# Biaxial strain in the (001) plane required for a target minimum direct gap in Pb5Te3Se2 (C2/m)

At which biaxial strain in the (001) plane does the minimum direct gap of Pb5Te3Se2 (C2/m) come to 0.295 eV, within 0.005 eV? Calculations with LDA in FLEUR are used to answer this. All structures had previously been relaxed with PBEsol. Only the following settings can be computed: -1, -0.5, 0, +0.5 and +1 %.

A first run at -0.5 % yields 0.331 eV.

Since the result is too high and the direction of change is unknown from one point, a run at 0 % is added. It yields 0.358 eV.

The last two runs define a straight line that meets the target at about -1.17 %. Running at the nearest available setting, -1 %, gives 0.298 eV.

The result lies close enough to the target of 0.295 eV, so no further run is needed.